### Search for a specified band gap in crystals that contain indium

The aim is to find, among 14 crystals that contain indium, one whose band gap equals 0.75 eV within 0.06 eV. Candidates are calculated one at a time with PBE+D3, using Quantum ESPRESSO. Prior to these calculations, the structures were relaxed with PBE. The candidates and their known mean atomic mass are as follows.

```
candidate	mean atomic mass (u)
GaInCu2O4 (P-3m1)	47
Al2In2Sb2AsP (Pm)	79
AlInCu2O4 (P312)	42
AlIn4SbP4 (Cm)	73
Al2GaInO6 (R3)	33
Zn2GaIn3O8 (R-3m)	48
AlIn5N6 (R3)	57
GaInAs2 (P3m1)	84
GaInP2 (P-4m2)	62
InGaZnO4 (R3m)	45
AlInP2 (P-4m2)	51
AlInSbAs (R3m)	85
Ga3InAs4 (Cm)	78
InN (wurtzite)	64
```

For crystals that contain indium, earlier results indicate that the band gap is mostly smaller where the mean atomic mass is higher. This trend guides the search. We start with Al2In2Sb2AsP, which gives 0.00 eV. Since the result falls short of the target, the next candidate has a lower mean atomic mass. This is GaInP2 (62 u), which gives 0.75 eV. This crystal is therefore the one sought, found after two runs.